## Mn2SeS (P-6m2): choosing the pressure to reach a target maximum atomic spin moment

This section describes a search: at which pressure does the maximum atomic spin moment of Mn2SeS (P-6m2) come to 2.3 μB, within 0.1 μB? The calculations were done with PBEsol, using Quantum ESPRESSO. Only the settings 0, 5, 10, 15 and 20 GPa can be computed, and the search is restricted to these values.

At 0 GPa, the first calculation gives 3.6 μB. Because the first run already sat at the end of the range and came out too high, every remaining setting lies on one side of it. We therefore continued with 5 GPa and obtained 2.8 μB.

Drawing a straight line through the last two results, we expect the target at about 8.1 GPa. The nearest setting we can use is 10 GPa, and it gives 2.4 μB. That is close enough to the target of 2.3 μB, and the search stops after three runs.